## Search for the biaxial strain in the (0001) plane that gives Ba2LaIrO6 (R-3) the wanted volume per atom

Here the question is at what biaxial strain in the (0001) plane the volume per atom of Ba2LaIrO6 (R-3) comes to 16.381 Å³ within 0.030 Å³, and it is answered by PBE calculations run in VASP. At -2.4, -1.2, 0, +1.2 and +2.4 %, and at no other setting, runs could be performed.

Starting at 0 %, the calculation yields 16.030 Å³.

The value obtained so far is too low. Since stretching a crystal usually gives it more volume, the next run uses +2.4 %, which gives 16.383 Å³.

The result meets the target of 16.381 Å³ within the tolerance, which ends the search.

To obtain 16.381 Å³ exactly, interpolation between the runs suggests a setting of about +2.39 %.